### Finding the share of Zn replaced by Ni that gives ZnPt (P4/mmm) the wanted volume per atom

Using MACE-MPA-0 in MACE 0.3.16, I search for the share of Zn replaced by Ni at which the volume per atom of ZnPt (P4/mmm) equals 14.55 Å³, within 0.06 Å³. For this question, I am limited to 0, 33.3, 66.7 and 100 %.

I start with a run at 33.3 % and obtain 14.17 Å³. Since the result lies below the target and one run says nothing about the direction, I add a run at 100 %, which gives 13.39 Å³. Fitting a straight line through the two latest runs, I estimate 1 %. At 0 %, the closest setting available, the value is 14.58 Å³. This result lies within the tolerance of the target value, so no further run is needed.

I collect every run described above in the following table, in the order in which they were made.

```
share replaced (%)	volume per atom (Å³)
33.3	14.17
100	13.39
0	14.58
```